Finding the share of Hg replaced by Cd that gives ZnHgS2 (Cm) a target volume per atom

At which share of Hg replaced by Cd does the volume per atom of ZnHgS2 (Cm) come to 22.25 Å³, within 0.01 Å³? We answer this with Stillinger-Weber calculations in LAMMPS. Runs are available at 0, 33.3, 66.7 and 100 % and at no other setting.

The search begins at 100 %, which gives 22.21 Å³.
The opening run at the edge of the range returns a value below the target. That leaves settings on one side only, and 33.3 % comes next, with a result of 22.29 Å³.
The last two runs define a straight line that hits the target at about 67 %. We calculate at the nearest available setting, 66.7 %, which gives 22.25 Å³.
That meets the target of 22.25 Å³ within the tolerance, and the search stops after three runs.

We collect all runs in the following table, in the order in which they are made.

```
share replaced (%)  volume per atom (Å³)
100                                22.21
33.3                               22.29
66.7                               22.25
```